## Screening crystals of space group Cm for a wanted formation energy

Among 11 crystals of space group Cm, the goal is a formation energy of −1.81 eV/atom, within 0.09 eV/atom. Candidates are calculated individually with SevenNet-l3i5 using SevenNet. Here is the volume per atom for each candidate, taken from earlier calculations:

```
candidate     volume per atom (Å³)
In2Ge2Te4S                  30.299
ScAlGa2N4                    9.943
In2SiGeO7                   12.909
HfCdO3                      12.853
Ga2InAs3                    25.699
Ge2As2Te4S                  27.940
W3MoSi7Ge                   13.927
Sc3InO6                     12.735
Cd4TeSeS2                   29.473
Al2CoNi                     12.160
Ca2MgCd2HgO6                15.793
```

Earlier results for crystals of space group Cm suggest that a larger volume per atom usually goes with a higher formation energy, and we use that to guide the choice.

1. Starting with Cd4TeSeS2, the calculated formation energy is −0.57 eV/atom.
2. That is too high, so the next candidate should have a smaller volume per atom: Ca2MgCd2HgO6, with 15.793 Å³. It gives −1.75 eV/atom.

So this is the one, and the search ends after two runs.